Among 10 crystals of space group P2/m, one with a density of 10.18 g/cm³ is sought. The tolerance is 0.20 g/cm³. Candidates are calculated one after another with MACE-MPA-0 in MACE.

The table below lists the known mean atomic mass of each candidate.

| candidate | mean atomic mass (u) |
|---|---|
| ZrTi2N3 | 38.16 |
| YSc2InN4 | 43.71 |
| Si3SnO8 | 27.58 |
| TaNb7C8 | 57.96 |
| TiTa2NbC4 | 68.84 |
| HfCd4SiO8 | 56.01 |
| ScNb3 | 80.92 |
| Fe3NiPt3Ir | 125.46 |
| Cu2AuSbO4 | 63.73 |
| CdCoPt2O4 | 78.19 |

The choice of candidates is guided by earlier results. For crystals of space group P2/m, those with a higher mean atomic mass mostly have a higher density.

CdCoPt2O4 is calculated first. It gives 10.44 g/cm³. This result is too high. A crystal with a lower mean atomic mass is therefore next. This is Cu2AuSbO4, with a mean atomic mass of 63.73 u. It gives 7.66 g/cm³. The result is too low. So the search turns to a higher mean atomic mass. The choice is TiTa2NbC4, at 68.84 u. Its result is 10.40 g/cm³. The mean atomic mass of the wanted crystal is expected between 63.73 u and 68.84 u. This follows from the results so far and the rule used in the search. No untried candidate falls between these values. The search closes after three runs. The nearest result is that of TiTa2NbC4, at 10.40 g/cm³.